**Search for a given effective hole mass among crystals of four elements**

Which of 11 crystals of four elements has an effective hole mass of 0.634 mₑ, within 0.020 mₑ? Candidates are calculated one after another with SCAN in VASP. Relaxed structures served as input, obtained beforehand with LDA.

Below, the band gap of each candidate is given as found in earlier calculations.

```
candidate           band gap (eV)
Hf2AgIrSn2 (R3m)             0.95
AlGa2InS6 (R3)               1.59
Cs2AgBiF6 (Fm-3m)            2.88
ScGaIn4N6 (P3m1)             0.69
Cs2InBiF6 (Fm-3m)            1.76
Cs2TlBiF6 (Fm-3m)            2.82
AlGaSbAs (P3m1)              0.67
Cd3HgTe2Se2 (Pmm2)           0.35
Zr2GeSnO8 (Immm)             2.49
La2AlGaS6 (C2/m)             1.06
La2AlGaSe6 (C2/m)            0.60
```

Within crystals of four elements, earlier results link a larger band gap to a larger effective hole mass in most cases, which guides the choice of candidates. For La2AlGaSe6, the first candidate, the calculation gives 0.402 mₑ. With the result too low, La2AlGaS6 is chosen for its larger band gap of 1.06 eV. It returns 0.539 mₑ. On a straight line through the previous two results, the target falls at a band gap of about 1.38 eV. Next is AlGa2InS6 (1.59 eV), giving 0.622 mₑ. The search ends here, since this crystal meets the target of 0.634 mₑ.